**Finding the strain along [110] under uniaxial stress at which GaCuS2 (I-42d) reaches a given mean nearest-neighbour distance**

The task is to find the strain along [110] under uniaxial stress at which GaCuS2 (I-42d) has a mean nearest-neighbour distance of 2.2844 Å, within 0.0006 Å, using PBEsol in GPAW. Calculations are available only at the following settings: -3, -2, -1 and 0 %.

The search begins at −2 %, with a result of 2.2766 Å.

It is known that stretching a crystal usually moves its atoms apart. As the value is too low, the search moves to −1 % and obtains 2.2803 Å.

A straight line through the two latest runs gives about +0.1 %. Rounded to the nearest setting, 0 %, the run yields 2.2848 Å.

The result meets the target of 2.2844 Å within the tolerance, so no further run is needed. The search took three runs.